Among 16 crystals that contain zinc, we look for one with a minimum direct gap within 0.1 eV of 1.2 eV. Calculations with PBE in the unnamed plane-wave code are run for one candidate at a time. We already know the mean atomic mass of each candidate. The values are these:

```
candidate	mean atomic mass (u)
ZnSiO3 (Cm)	28
Zn7CdS8 (P3m1)	52
Zn2InCuSe4 (I-42m)	78
Mg3ZnO4 (P4/mmm)	25
Mg2Zn2SeS3 (P3m1)	44
Zn4Cd4Te7S (Cm)	102
HfZn2SnN4 (Pc)	60
Zn4SiGeSn2O12 (R3)	40
Zn2CdTe3 (I-4m2)	104
ZnBe3Se3S (R3m)	45
ZnCdSnO4 (Pmma)	51
Zn3CdSeS3 (Amm2)	60
Zn3Te2Se (P3m1)	88
Zn2CdTe3 (P3m1)	104
ZnSe (wurtzite)	72
Mg3ZnHg2Se6 (P3m1)	84
```

For crystals that contain zinc, earlier results show that mean atomic mass and minimum direct gap mostly move in opposite directions: a higher mean atomic mass usually means a smaller minimum direct gap. The choice follows from this. Our first choice is Mg2Zn2SeS3, and its minimum direct gap is 1.8 eV. The result is above the target. We therefore turn to a crystal with a higher mean atomic mass, namely HfZn2SnN4 (60 u), and obtain 1.2 eV. This crystal meets the target of 1.2 eV within the tolerance, so it is the one we wanted.